**Al3AsP2 (P3m1): finding the biaxial strain in the (0001) plane that gives the wanted maximum zone-centre phonon frequency without LO shift**

We want the maximum zone-centre phonon frequency without LO shift of Al3AsP2 (P3m1) to be 418.0 cm⁻¹, give or take 0.4 cm⁻¹. The setting we change is the biaxial strain in the (0001) plane. Each run is a PBE calculation in VASP. The calculations can be done at 0, +0.8, +1.6 and +2.4 %. No other settings are available.

We start at 0 %. The result is 426.5 cm⁻¹. Since the first setting was at the end of the list and gave a value that is too high, the remaining settings all lie on one side. We take +0.8 %. The result is 423.3 cm⁻¹. A straight line through the last two runs reaches the target at about +2.13 %. The nearest available setting is +2.4 %. It gives 418.0 cm⁻¹. This is close enough to the target of 418.0 cm⁻¹, and we stop after three runs.

Below is a list of every run just described, kept in the order they were carried out.

| strain (%) | max. phonon at Γ, no LO shift (cm⁻¹) |
|---|---|
| 0 | 426.5 |
| 0.8 | 423.3 |
| 2.4 | 418.0 |